## ZnTe (P6_3mc): setting the mean nearest-neighbour distance by biaxial strain in the (0001) plane

The task is to find the biaxial strain in the (0001) plane at which the mean nearest-neighbour distance of ZnTe (P6_3mc) reaches 2.602 Å, within 0.002 Å. We answer this with LDA calculations in SIESTA. The available settings are -2, -1, 0, +1 and +2 %. Nothing in between can be computed.

The first run, at +2 %, gives 2.635 Å. It helps to remember that stretching a crystal usually moves its atoms apart. Our value is too high, so +1 % is the next setting on the right side, and it gives 2.632 Å.

The direction was right but the step was too small. Going on to 0 %, we get 2.627 Å. We moved in the right direction but are not there yet. The next run, further on at −2 %, gives 2.601 Å. That falls within the tolerance, so the search is finished.